# A search for band gap among crystals that contain tin

Target: a band gap of 1.0 eV, within 0.1 eV. Candidates: 10 crystals that contain tin. Method: LDA in VASP 6.6.1, one calculation per candidate. Before these calculations, the crystal structures were relaxed with PBEsol.

Each candidate's mean atomic mass is already available. Here they are.

\begin{tabular}{lrr}
\hline
candidate & structure & mean atomic mass (u) \\
\hline
SiGe5Sn2 & Pm & 78.6 \\
Cu2WSnO6 & R-3 & 52.6 \\
Cs2SnCl6 & Fm-3m & 66.4 \\
CuSn4 & Ccce & 107.7 \\
Sr2ZrSnO6 & I4/m & 48.1 \\
Cd4SnS6 & Cc & 69.2 \\
Co2CuAg3Sn2 & Amm2 & 92.8 \\
WSnO5 & Amm2 & 54.6 \\
Hf2SnO6 & C2 & 63.5 \\
GeSn2Pb5 & Pmm2 & 168.3 \\
\hline
\end{tabular}

Earlier results for crystals that contain tin show that those with a higher mean atomic mass mostly have a smaller band gap, which helps guide the choice. The search opens with Hf2SnO6, and the result is 3.5 eV. Above target. Next is CuSn4, chosen for its higher mean atomic mass (107.7 u), and it gives 0.0 eV. A straight line through the last two results puts the target at a mean atomic mass of about 95.1 u. Of the crystals left, Co2CuAg3Sn2 comes nearest, at 92.8 u, and gives 0.0 eV. That is too low, so a crystal with a lower mean atomic mass is next: Cd4SnS6, whose mean atomic mass is 69.2 u. It gives 1.0 eV. This crystal fits the target, and the search ends here.